Using MACE 0.3.16 with MACE-MPA-0+D3(BJ), Young's modulus is calculated candidate by candidate to find which of 8 crystals of space group P31m that contain sulfur reaches 56.2 GPa within 0.7 GPa. From earlier calculations, the formation energy of every candidate is already known and is given in the following table.

| candidate | formation energy (eV/atom) |
|---|---|
| Ga9In3TeSe2S9 | -0.617 |
| Ga3In9Te2Se9S | -0.476 |
| Ga9In3Te2SeS9 | -0.586 |
| Al2Ga9InSe3S9 | -0.721 |
| Ga3In9TeSe9S2 | -0.505 |
| Hf3Se5S | -1.438 |
| AlGa9In2Se3S9 | -0.683 |
| Al4TeSe2S | -0.617 |

Earlier results for crystals of space group P31m that contain sulfur indicate that those with a higher formation energy mostly have a lower Young's modulus, which is used to guide the search.

First in line is Al4TeSe2S, with a Young's modulus of 41.2 GPa. A lower formation energy is needed, and Al2Ga9InSe3S9 (-0.721 eV/atom) is calculated next, returning 56.3 GPa. The result matches the target of 56.2 GPa, so this crystal is the one sought.